The volume per atom of Ni2Pd2Si3Ge (Pm) depends on the biaxial strain in the (001) plane. Target: 13.742 Å³, tolerance 0.020 Å³. Each run is a PBEsol calculation in GPAW 26.7.0. We can run at 0, +1, +2 and +3 % and at no other setting.

Start at 0 %. Result: 13.625 Å³. It is known that stretching a crystal usually gives it more volume. The value is too low, so +1 % is the next setting. It gives 13.731 Å³. This falls within the tolerance, and the search is done.